**Determination of the pressure at which Ti2Al3Co (P4mm) attains a prescribed density**

The following question is considered: at which pressure is a density of 4.64 g/cm³ obtained for Ti2Al3Co (P4mm), within 0.01 g/cm³? It is answered by calculations with WC in SIESTA. The settings open to calculation are restricted to 0, 2.5, 5 and 7.5 GPa.

The first run, at 0 GPa, gives 4.48 g/cm³. The value obtained so far is too low. Since pressure raises the density, the next run is made at 5 GPa, which gives 4.64 g/cm³. At 5 GPa, a value of 4.64 g/cm³ is obtained, which meets the target. In all, two runs were required.